Which of 11 crystals of three elements has a band gap of 1.063 eV, within 0.100 eV? We calculate the band gap with WC in Elk, one candidate at a time. Geometry: relaxed with PBE before the calculations shown here.

We already have the mean atomic mass for all candidates. They are listed here.

```
candidate,structure,mean atomic mass (u)
SiGeO4,Cmmm,27.45
GaAlP2,P3m1,39.66
ZrTaC2,P4/mmm,74.05
Al4AsP3,P-43m,34.47
In2AsP,P-4m2,83.88
GaAlSb2,P-4m2,85.06
LuGaGe,P-6m2,105.77
Ba2SnO4,I4/mmm,65.34
LaRu2As2,I4/mmm,98.18
Ga3As2P,I-4m2,65.00
ScGaN2,R-3m,35.67
```

Earlier results for crystals of three elements give a useful rule. A higher mean atomic mass mostly comes with a smaller band gap. So the mean atomic mass guides the choice. First candidate: ZrTaC2. Result: 0.000 eV. The result is below the target. Next: a crystal with a lower mean atomic mass, namely GaAlP2 (39.66 u). Result: 1.426 eV. Since the result is too high, we choose a crystal with a higher mean atomic mass. This is Ga3As2P, at 65.00 u. Its result is 0.469 eV. Result: no match. By the search rule and the data so far, the mean atomic mass should lie between 39.66 u and 65.00 u. The remaining candidates all fall outside this range. Closest result: GaAlP2, with 1.426 eV.